Which of 12 crystals that contain antimony has a Young's modulus of 80 GPa, within 2 GPa? We calculate the Young's modulus for one candidate at a time, with PBE+D3 in CP2K. From earlier calculations we already know the volume per atom for each candidate:

| candidate | structure | volume per atom (Å³) |
|---|---|---|
| AuSbSeS | R3m | 28.364 |
| GaIn2Sb3 | P3m1 | 33.913 |
| LiSbSe2 | R-3m | 23.106 |
| Ga4Sb3P | P-43m | 27.255 |
| Cs2AgSbBr6 | Fm-3m | 36.271 |
| Sb2Te2S | R3m | 29.682 |
| Al3GaSb2As2 | Pm | 26.414 |
| Al2Ga3Sb3P2 | Imm2 | 25.765 |
| Al3InSb2As2 | Pmm2 | 27.786 |
| LiSbS2 | R-3m | 20.332 |
| Al4SbAs3 | P-43m | 24.816 |
| Ca4SbAs | I4mm | 29.135 |

Earlier results show a rule for crystals that contain antimony: if the volume per atom is larger, the Young's modulus is mostly lower. The choice follows this rule. The first candidate is GaIn2Sb3, with a Young's modulus of 57 GPa. That is too low, so the next crystal should have a smaller volume per atom: Sb2Te2S, with 29.682 Å³. It gives 58 GPa. The result is below the target, so we move to a smaller volume per atom. The crystal Al2Ga3Sb3P2, at 25.765 Å³, gives 91 GPa. A linear estimate from the last two results points to a volume per atom near 27.071 Å³. The closest remaining candidate is Ga4Sb3P, at 27.255 Å³, which gives 84 GPa. From the last two results, a linear estimate gives a volume per atom of about 28.106 Å³. We take AuSbSeS, the nearest remaining crystal at 28.364 Å³, and get 16 GPa. A straight line through the last two results puts the target at a volume per atom of about 27.320 Å³. Of the crystals left, Al3InSb2As2 (27.786 Å³) comes nearest, and it gives 79 GPa. So this is the crystal we wanted, found after six runs.